Among tin-doped crystals: a crystal with a specified maximum gap near the Fermi level

Calculations with PBEsol in the unnamed plane-wave code are run on one candidate at a time to find which of 10 tin-doped crystals has a maximum gap near the Fermi level of 2.6 eV, within 0.1 eV. The distance to the site's neighbours of each candidate, from earlier calculations, is listed below.

\begin{tabular}{lrrr}
\hline
candidate & crystal structure & defect & mean distance to neighbours (Å) \\
\hline
CrClO & – & Sn-doped, sheet, cell of 24 atoms & 2.27 \\
AlAsN2O & Cc & Sn-doped, cell of 30 atoms & 2.12 \\
Cu2SiS3 & Cc & Sn-doped, cell of 36 atoms & 2.44 \\
AlSb & zinc blende & Sn-doped, cell of 32 atoms & 2.64 \\
LaGaO3 & R-3c & Sn-doped, cell of 40 atoms & 2.10 \\
ZnTe & zinc blende & Sn-doped, cell of 32 atoms & 3.00 \\
Ca2Nb2O7 & Fd-3m & Sn-doped, cell of 44 atoms & 2.04 \\
YAlGaInO6 & R3 & Sn-doped, cell of 40 atoms & 2.24 \\
Al8SbAs7 & C2 & Sn-doped, cell of 32 atoms & 2.70 \\
InSe & – & Sn-doped, sheet, cell of 32 atoms & 2.78 \\
\hline
\end{tabular}

Among tin-doped crystals, a larger distance to the site's neighbours has mostly gone with a smaller maximum gap near the Fermi level in earlier results. The choice follows this.

A first calculation, for Sn-doped Cu2SiS3, gives 0.7 eV. Too low, so the search moves to a smaller distance to the site's neighbours and takes Sn-doped Ca2Nb2O7, with 2.04 Å. The result is 2.6 eV. The search ends with this crystal, which meets the target after two runs.